The question here is at which strain along a shortest lattice vector under uniaxial stress the minimum direct gap of InSe (single layer) reaches 1.919 eV, within 0.010 eV. We answer it with PBEsol calculations in GPAW. The available settings are limited to 0, +1, +2 and +4 %.

We start at +4 % and get 1.780 eV.

The value from the first run, made at one end of the range of settings, is too low. The remaining candidates all lie on one side of it. Taking +2 % next, we get 1.920 eV. This lies within the tolerance around the target of 1.919 eV, and the search stops after two runs.